## Which of the crystals of space group R-3c has the wanted shear modulus

Goal: a shear modulus of 62.52 GPa, to within 3.00 GPa. The candidates are 14 crystals of space group R-3c. SevenNet-l3i5 calculations in SevenNet are run for one at a time.

Earlier calculations give the formation energy of each candidate. The table lists them.

| candidate | formation energy (eV/atom) |
|---|---|
| Ni2CuSn3 | -0.16 |
| Sr3LiTaO6 | -2.83 |
| Sr4ZrO6 | -2.90 |
| LiNbO3 | -2.45 |
| Al2O3 | -3.02 |
| In2O3 | -1.56 |
| ScInO3 | -2.41 |
| CuBiO3 | -0.75 |
| CuAu2Sn3 | -0.13 |
| AlInO3 | -2.19 |
| NbCuO3 | -1.80 |
| Zr3O2 | -2.09 |
| ScInSe3 | -1.00 |
| Ga2O3 | -1.82 |

A rule from earlier results applies to crystals of space group R-3c. Those with a higher formation energy mostly have a lower shear modulus. So the formation energy guides the choice.

First up: NbCuO3, with a shear modulus of 50.15 GPa. This falls short. A lower formation energy should help, so Zr3O2 is tried. Its formation energy is -2.09 eV/atom, its result 64.17 GPa. This is within the tolerance. It is the crystal we were looking for.